**Searching crystals that contain aluminium for a target shear modulus**

One candidate at a time, calculations with SevenNet-l3i5 in SevenNet determine the shear modulus until one of 8 crystals that contain aluminium gives 64.0 GPa within 2.0 GPa. The following table gives the formation energy of each candidate from earlier calculations.

```
candidate   structure  formation energy (eV/atom)
AlNiRu2       Heusler                      −0.181
AlCu6Si          Pmm2                      −0.135
Al3CuAg          P3m1                      −0.073
Al8NiCuW2      P4/mmm                      −0.162
Al2CoNi            Cm                      −0.603
Sc3AlO6           R32                      −3.352
Sc2Al2InN5       C2/m                      −1.104
Al3BAs2P2        Pmm2                      −0.352
```

Among crystals that contain aluminium, a higher formation energy mostly goes with a lower shear modulus, according to earlier results. The search uses this to choose candidates.

Starting with Al3CuAg, the search obtains 16.4 GPa. The result falls short of the target. The search moves to a lower formation energy and takes Sc2Al2InN5 (−1.104 eV/atom), which gives 97.6 GPa. A linear estimate from the last two results places the target near a formation energy of −0.677 eV/atom. The closest candidate left is Al2CoNi, at −0.603 eV/atom, which yields 63.6 GPa. This matches the target of 64.0 GPa, and the search ends after three runs.